Which of 14 crystals that contain indium has a shear modulus of 31 GPa, to within 3 GPa? Each candidate is calculated in turn with MACE-MPA-0 in MACE 0.3.16.

The candidates and their formation energy, taken from earlier calculations, are shown below.

```json
[
  {"candidate": "ZnGaIn3CdO8", "structure": "R3m", "formation energy (eV/atom)": -1.669},
  {"candidate": "AlInAsP", "structure": "Pmm2", "formation energy (eV/atom)": -0.383},
  {"candidate": "GaInCu2O4", "structure": "P-3m1", "formation energy (eV/atom)": -1.330},
  {"candidate": "ScInO3", "structure": "cubic perovskite", "formation energy (eV/atom)": -2.002},
  {"candidate": "Sr2YInSe5", "structure": "Cmc2_1", "formation energy (eV/atom)": -1.604},
  {"candidate": "GdScIn", "structure": "P6_3/mmc", "formation energy (eV/atom)": -0.348},
  {"candidate": "AlGaIn2O6", "structure": "P-6m2", "formation energy (eV/atom)": -2.151},
  {"candidate": "LiInO", "structure": "P4/mmm", "formation energy (eV/atom)": -1.229},
  {"candidate": "Al6InSb5P2", "structure": "R3m", "formation energy (eV/atom)": -0.204},
  {"candidate": "Al3Ga4InO12", "structure": "P-3m1", "formation energy (eV/atom)": -2.266},
  {"candidate": "Ga3In2P5", "structure": "R3m", "formation energy (eV/atom)": -0.317},
  {"candidate": "AlInO3", "structure": "R3c", "formation energy (eV/atom)": -2.391},
  {"candidate": "In2SbP", "structure": "P-4m2", "formation energy (eV/atom)": -0.139},
  {"candidate": "Sc4AlInN6", "structure": "C2/m", "formation energy (eV/atom)": -1.412}
]
```

Candidates are picked using a trend seen in earlier results for crystals that contain indium, where a higher formation energy mostly goes with a lower shear modulus.

1. The first candidate is Al6InSb5P2, with a shear modulus of 24 GPa.
2. This is too low, so a crystal with a lower formation energy is tried next: AlInAsP, whose formation energy is -0.383 eV/atom. It gives 31 GPa.

With this result the crystal sought has been found, and the search ends.